Determination of the strain along [1-100] under uniaxial stress that gives TaMoTe2Se2 (P-6m2) a specified uniaxial stress

Calculations with rev-vdW-DF2 in VASP 6.6.1 are used to find the strain along [1-100] under uniaxial stress at which the uniaxial stress of TaMoTe2Se2 (P-6m2) comes to 1.468 GPa, to within 0.300 GPa. Calculations are available only at -2.4, -1.2, +1.2 and +2.4 %.

A first calculation at -1.2 % yields -1.362 GPa. More stretching needs more tensile stress, as is known. As the value so far is too low, the search continues with +2.4 %, which produces 2.850 GPa. The last two results, joined by a straight line, point to about +1.2 %. The nearest available setting is used, at +1.2 %, and gives 1.454 GPa. This lies within the tolerance, and no further runs are required.